Calculations with r2SCAN in the unnamed plane-wave code were used to find, among 10 films that contain titanium, one whose work function is 4.147 eV, within 0.030 eV. One candidate was calculated at a time.

Earlier calculations have already provided the mean nearest-neighbour distance of every candidate. These values are listed here:

| candidate | crystal structure | film | mean nearest-neighbour distance (Å) |
|---|---|---|---|
| Ti3Au(111) | Cu3Au type | 9.3 Å | 2.8329 |
| TiAl2(100) | Cmmm | 3.9 Å | 2.7643 |
| Ti2GaPt2Sb(110) | I-42d | 4.3 Å | 2.5074 |
| HfTi2CN2(010) | Imm2 | 8.7 Å | 2.0873 |
| TiPtSi2(010) | Pmc2_1 | 9.4 Å | 2.4001 |
| Ti5Al2Sb8(101) | – | 11 Å, Al at the surface | 2.7689 |
| TiVSi2Ge2(110) | F222 | 10.3 Å | 2.5014 |
| TiMo8(110) | I4/mmm | 13.3 Å | 2.6749 |
| TiWO4(100) | I-4m2 | 3.9 Å | 1.8425 |
| Ti2Nb3Si5C10(11-20) | – | 8 Å, Ti at the surface | 1.8966 |

Earlier results for films that contain titanium show that those with a larger mean nearest-neighbour distance mostly have a larger work function, and this was used to guide the choice of candidates.

The first calculation was done for TiAl2(100) and gave a work function of 4.230 eV. To bring the result down, Ti2GaPt2Sb(110) was taken next, as its mean nearest-neighbour distance of 2.5074 Å is smaller. It gave 4.199 eV. The last two results, joined by a straight line, reach the target at a mean nearest-neighbour distance of about 2.0765 Å. The candidate nearest to this, HfTi2CN2(010) (2.0873 Å), gave 2.917 eV. A straight line through the last two results puts the target at a mean nearest-neighbour distance of about 2.4904 Å. Of the candidates left, TiVSi2Ge2(110) comes nearest (2.5014 Å), and it gave 4.152 eV. This agrees with the target of 4.147 eV within the tolerance, and the search was concluded with this crystal. In total, four runs were made.